Target: a volume per atom of 14.265 Å³ for ZrO2 (I4_1/amd), within 0.020 Å³. Setting varied: biaxial strain in the (001) plane. Each run is calculated with r2SCAN in the unnamed code. The workflow accepts -1, 0, +1 and +2 % as settings and no others.

A first calculation at +1 % gives 14.468 Å³. −1 % is chosen next because the value is too high and stretching a crystal usually gives it more volume. The calculation returns 14.257 Å³. This value is close enough to the target, and the search stops here.